Which of 8 films that contain aluminium has an ionisation energy of 5.35 eV, within 0.03 eV? The ionisation energy is calculated for one candidate at a time, with PBEsol+D3(BJ) in GPAW. All calculations were performed on structures previously relaxed with PBEsol.

Values of the band gap from earlier calculations are given below for all candidates.

```json
[
  {"candidate": "AlGaSbAs(11-20)", "crystal structure": "R3m", "film": "12.6 Å", "band gap (eV)": 0.6},
  {"candidate": "Mg4AlSb(11-20)", "crystal structure": "R-3m", "film": "4.7 Å", "band gap (eV)": 0.4},
  {"candidate": "AlGaO3(11-20)", "crystal structure": "R3c", "film": "9.8 Å", "band gap (eV)": 2.3},
  {"candidate": "AlGaSbP(11-20)", "crystal structure": "P3m1", "film": "16.4 Å", "band gap (eV)": 0.4},
  {"candidate": "AlAs(11-20)", "crystal structure": "wurtzite", "film": "10.0 Å", "band gap (eV)": 1.5},
  {"candidate": "Al2PN(11-20)", "crystal structure": "R3m", "film": "5.2 Å", "band gap (eV)": 0.8},
  {"candidate": "Al7As5P2(110)", "crystal structure": "–", "film": "14 Å, P at the surface", "band gap (eV)": 0.7},
  {"candidate": "AlGaPN(11-20)", "crystal structure": "P3m1", "film": "7.0 Å", "band gap (eV)": 1.1}
]
```

For films that contain aluminium, earlier results indicate that the band gap and the ionisation energy mostly rise together. Candidates were therefore chosen on this basis.

The search begins with Al2PN(11-20), which gives 5.23 eV.

With the result too low, AlGaPN(11-20) is taken next, as its band gap of 1.1 eV is larger. It gives 5.36 eV.

The target 5.35 eV is thereby met, so this crystal was taken as the one looked for.